**Crystals that contain phosphorus: search for a given estimated Vickers hardness**

Goal: find among 12 crystals that contain phosphorus a crystal whose estimated Vickers hardness is 6.6 GPa, within 0.2 GPa. Each candidate was calculated separately with LDA in CP2K 2026.2.

From earlier calculations we had the following values of bulk modulus for the candidates.

```
candidate	structure	bulk modulus (GPa)
In3Sb2P	Imm2	52.87
Al4As3P	R3m	77.73
Al3P2N	Imm2	111.46
In6SbAsP4	C222	63.03
In3BAs2P2	Pmm2	73.79
AlP	wurtzite	88.57
Al3P2N	I-4m2	110.86
AlGaAsP	I2_12_12_1	81.45
In4SbAsP2	P-42m	60.12
Ga4Sb2AsP	I-4	67.34
In4Sb3P	Pmm2	50.95
AlIn3SbAsP2	Cm	63.93
```

Among crystals that contain phosphorus, a higher bulk modulus had mostly gone with a higher estimated Vickers hardness in earlier results, and we chose candidates accordingly.

For Al3P2N (I-4m2), the first candidate, the result was 8.9 GPa.

The value was above the target. We moved to a lower bulk modulus and took AlP (88.57 GPa), which gave 7.2 GPa.

A straight line through the last two results put the target at a bulk modulus of about 80.70 GPa. The nearest remaining candidate was AlGaAsP (81.45 GPa), which gave 7.3 GPa.

The result of AlGaAsP moved away from the target despite its bulk modulus, so the rule of thumb did not hold here. We continued. Since the result was too high, we chose In3BAs2P2, with a lower bulk modulus (73.79 GPa). Its result was 4.5 GPa.

Following a straight line through the last two points, we aimed for a bulk modulus of about 79.53 GPa. The nearest remaining crystal, Al4As3P at 77.73 GPa, gave 6.7 GPa.

It was within the tolerance, so this crystal was the one sought and the search stopped.